Here I looked for the biaxial strain in the (0001) plane that gives ZnO (wurtzite) an elastic constant C33 of 262.11 GPa, allowing a deviation of 2.00 GPa. All runs used PBEsol in Quantum ESPRESSO. One thing to be aware of is that the setting cannot be varied freely. Runs are possible at -2.25, -1.5, -0.75 and 0 % and at no other values.

At 0 %, the starting point, the result is 216.34 GPa. Starting at an extreme setting has a useful consequence here: the value was too low, so every remaining candidate lies on the same side. The next run used -0.75 % and returned 230.84 GPa. A straight line through the last two runs reaches the target at about -2.37 %. The nearest setting available is -2.25 %, which gives 263.46 GPa. That is close enough: -2.25 % gives 263.46 GPa, and the target of 262.11 GPa is met after three runs.